How to set the thickness of a film with (11-20) faces so that TaNbN2 (P-6m2) reaches a chosen density of states near the Fermi level

We want the thickness of a film with (11-20) faces at which TaNbN2 (P-6m2) has a density of states near the Fermi level of 0.49 states/eV per atom, give or take 0.01 states/eV per atom. The runs below use PBE in CP2K. Before these calculations, the structures had been relaxed with a different method, LDA. Only the following settings are available for the runs: 4.4, 5.8, 7.3 and 8.8 Å.

The run at 8.8 Å is the starting point, and it yields 0.47 states/eV per atom. Too low on the first try, and that try was already at one end of the range. So the remaining candidates all lie on one side, and the next run uses 5.8 Å, giving 0.52 states/eV per atom. Between 5.8 Å and 8.8 Å the value crosses the target, so 7.3 Å is next. It comes out at 0.49 states/eV per atom. That meets the target within the tolerance, and the search ends here.